### Search among crystals of the CdI2 type that contain platinum for a given lattice parameter c

The 9 crystals of the CdI2 type that contain platinum considered here are calculated one at a time with EAM in LAMMPS, until one gives a lattice parameter c of 6.46 Å within 0.03 Å. The candidates and their known mean atomic masses are listed here.

```
candidate  mean atomic mass (u)
NiPt2                     149.6
Pd2Pt                     136.0
Ag2Pt                     136.9
PdPt2                     165.5
Ni2Pt                     104.2
Cu2Pt                     107.4
CuPt2                     151.2
Co2Pt                     104.3
AuPt2                     195.7
```

Earlier results for crystals of the CdI2 type that contain platinum show that those with a higher mean atomic mass mostly have a larger lattice parameter c. This guides the choice of candidate.

The search begins with CuPt2, which gives 6.53 Å. The result exceeds the target. The next candidate is therefore NiPt2, whose mean atomic mass is lower at 149.6 u, and it yields 6.47 Å. With 6.47 Å, NiPt2 satisfies the target of 6.46 Å, after two runs.